## Which biaxial strain in the (0001) plane gives ZnSe (wurtzite) the wanted density

The task was to set the biaxial strain in the (0001) plane so that ZnSe (wurtzite) had a density of 5.202 g/cm³, within 0.009 g/cm³. Calculations with Stillinger-Weber in LAMMPS answered it. The answer had to come from runs at -1, 0, +1 and +2 %. Those were the only settings allowed.

The first run was at 0 %. It gave 5.263 g/cm³. We had a value that was too high. The physics was clear: stretching a crystal usually lowers its density. So +1 % came next. Its result was 5.202 g/cm³. This was within the tolerance. The search stopped.